**Search for a target maximum atomic spin moment among crystals of the Cu3Au type**

For 13 crystals of the Cu3Au type, the question is which one reaches a maximum atomic spin moment of 1.2 μB within 0.1 μB. One candidate after another is calculated with LDA (VWN), using FLEUR MaX-R8.1. The calculations start from structures previously relaxed with PBEsol.

For each candidate, the density of states near the Fermi level is known from earlier calculations and is given here.

```json
[
  {"candidate": "GdSn3", "DOS within 0.2 eV of the Fermi level (states/eV per atom)": 0.70},
  {"candidate": "Fe3Ge", "DOS within 0.2 eV of the Fermi level (states/eV per atom)": 0.89},
  {"candidate": "Fe3Sn", "DOS within 0.2 eV of the Fermi level (states/eV per atom)": 0.91},
  {"candidate": "TiAg3", "DOS within 0.2 eV of the Fermi level (states/eV per atom)": 1.47},
  {"candidate": "MnAl3", "DOS within 0.2 eV of the Fermi level (states/eV per atom)": 0.57},
  {"candidate": "MnZn3", "DOS within 0.2 eV of the Fermi level (states/eV per atom)": 0.56},
  {"candidate": "Mn3Pt", "DOS within 0.2 eV of the Fermi level (states/eV per atom)": 1.42},
  {"candidate": "FePd3", "DOS within 0.2 eV of the Fermi level (states/eV per atom)": 1.03},
  {"candidate": "CoPt3", "DOS within 0.2 eV of the Fermi level (states/eV per atom)": 1.38},
  {"candidate": "Fe3W", "DOS within 0.2 eV of the Fermi level (states/eV per atom)": 1.32},
  {"candidate": "Fe3Pt", "DOS within 0.2 eV of the Fermi level (states/eV per atom)": 1.39},
  {"candidate": "NiPt3", "DOS within 0.2 eV of the Fermi level (states/eV per atom)": 1.61},
  {"candidate": "GaFe3", "DOS within 0.2 eV of the Fermi level (states/eV per atom)": 0.60}
]
```

For crystals of the Cu3Au type, earlier results indicate that the maximum atomic spin moment is mostly smaller where the density of states near the Fermi level is higher. This trend guides the choice.

1. First in line is CoPt3. Its calculated maximum atomic spin moment is 1.9 μB.
2. Since the result exceeds the target, the next candidate is NiPt3, with a higher density of states near the Fermi level of 1.61 states/eV per atom. Its result is 0.7 μB.
3. The last two results, on a straight line, point to a density of states near the Fermi level near 1.51 states/eV per atom. Among the candidates not yet calculated, TiAg3 (1.47 states/eV per atom) lies nearest and gives 1.2 μB.

This crystal is therefore the one sought, and the search ends.